Finding the pressure at which GeBi2Te2S2 (I-4m2) reaches a target volume per atom

To find the pressure that brings the volume per atom of GeBi2Te2S2 (I-4m2) to 27.4 Å³ (tolerance 0.2 Å³), we ran a series of PBE calculations in VASP. Within this study, runs can be made at 0, 2, 4 and 8 GPa and at no other setting.

The first run, at 0 GPa, gives 28.7 Å³. At this stage the result was too high. It is known that pressure lowers the volume per atom, so 4 GPa was chosen next, giving 26.6 Å³. The linear estimate from the last two runs is about 2.5 GPa. Choosing the nearest setting, 2 GPa, gives 27.5 Å³. This lies within the tolerance, and the search for 27.4 Å³ ended after three runs.

All calculations from this search appear in the following table, in the order in which they were run.

```
pressure (GPa)  volume per atom (Å³)
0                               28.7
4                               26.6
2                               27.5
```